This entry records a search for the biaxial strain in the (0001) plane that brings the density of Si3Ge (P3m1) to 3.187 g/cm³, with a tolerance of 0.010 g/cm³. Each run uses Tersoff in LAMMPS. The settings open to calculation are limited to -2.4, -1.2, 0, +1.2 and +2.4 %.

Starting at 0 %, the result is 3.155 g/cm³. At this stage the result is too low. It is known that stretching a crystal usually lowers its density, so the search moved to −2.4 %, which gave 3.270 g/cm³. On a linear estimate from the two latest runs, the target lies near −0.7 %. The nearest setting is −1.2 %, giving 3.213 g/cm³. Neither −1.2 % nor 0 % gives a result within the tolerance, although the target, 3.187 g/cm³, lies between them. The closer of the pair is −1.2 %, at 3.213 g/cm³. Interpolating linearly between them gives an estimate of about −0.7 %.

For reference, the runs are summarised here in the sequence in which they were made.

```
strain (%),density (g/cm³)
0,3.155
-2.4,3.270
-1.2,3.213
```